We search 10 crystals that contain sulfur for a minimum direct gap of 2.59 eV, within 0.05 eV. The calculations use LDA in Quantum ESPRESSO. One candidate is done at a time. The crystal structures were relaxed beforehand with a different method, r2SCAN.

Candidates and their known mean atomic mass:

| candidate | mean atomic mass (u) |
|---|---|
| Ga2TeS2 (I4_1md) | 66.23 |
| NaIrS2 (P-3m1) | 69.83 |
| LiInS2 (I-42d) | 46.47 |
| Zn4Se3S (P3m1) | 66.31 |
| InAgS2 (I-42d) | 71.70 |
| Tl3AsS3 (R3m) | 112.03 |
| Sc2CdS4 (spinel) | 47.22 |
| AlGaCu2S4 (I-4) | 44.00 |
| MgHgS2 (I-42d) | 72.25 |
| Li4SiGeS6 (P1) | 26.74 |

Earlier data on crystals that contain sulfur help here. Those with a higher mean atomic mass tend to have a smaller minimum direct gap. So the mean atomic mass points to the next candidate. Start with MgHgS2. Result: 1.06 eV. The result is below the target. So the next pick is AlGaCu2S4, with a lower mean atomic mass of 44.00 u. It gives 1.15 eV. Since the result is too low, the next candidate has a lower mean atomic mass. This is Li4SiGeS6, with 26.74 u. Its result: 2.61 eV. This crystal matches the target 2.59 eV. The search stops after three runs.